Which of 11 crystals that contain rhenium has a band gap of 2.7 eV, within 0.1 eV? We calculate the band gap with HSE06 in VASP 6.6.1, one candidate at a time. A relaxation with PBE precedes these calculations and supplies the structures. The following table shows the mean atomic mass, known in advance for every candidate.

```
candidate           mean atomic mass (u)
K2ReI4Cl2 (I4/mmm)                 93.66
K2ReI6 (Fm-3m)                    113.98
K2ReCl6 (Fm-3m)                    53.01
CsReSe4 (I4_1/amd)                105.83
CsReO4 (I4_1/amd)                  63.85
Cs2ReCl6 (Fm-3m)                   73.86
K2ReICl5 (I4mm)                    63.17
K2ReI3Cl3 (Fmm2)                   83.50
KRe2S6 (Fd-3m)                     67.10
CsReS4 (I4_1/amd)                  74.56
BaCaRe2H18 (P-3m1)                 25.82
```

Among crystals that contain rhenium, a higher mean atomic mass mostly goes with a smaller band gap, as earlier results show. The search uses this to choose its candidates.

Starting with K2ReCl6, we find a band gap of 2.9 eV.

A higher mean atomic mass should bring the value down, so we try K2ReICl5 (63.17 u) and find 2.7 eV.

So the search ends here, with the crystal it looks for.